This search targets a mean nearest-neighbour distance of 3.5652 Å, within 0.0001 Å, for Cs2BrCl (C2/m), varying the biaxial strain in the (001) plane. All runs use PBE in SIESTA 5.4.2. Runs can be performed at -0.8, 0, +0.8 and +1.6 %, and at no other setting.

A first calculation at 0 % gives 3.5587 Å. It is known that stretching a crystal usually moves its atoms apart. As the value was too low, the search moved to +1.6 %, and the result was 3.5654 Å. Between 0 % and +1.6 %, where the target lies, the next run is made at +0.8 %. It gives 3.5648 Å. The search ends without a match. The settings +0.8 % and +1.6 % are adjacent, and their results bracket the target of 3.5652 Å, yet both fall outside the tolerance. The closest result, 3.5654 Å, belongs to +1.6 %. A straight line between the two results meets the target at approximately +1.33 %.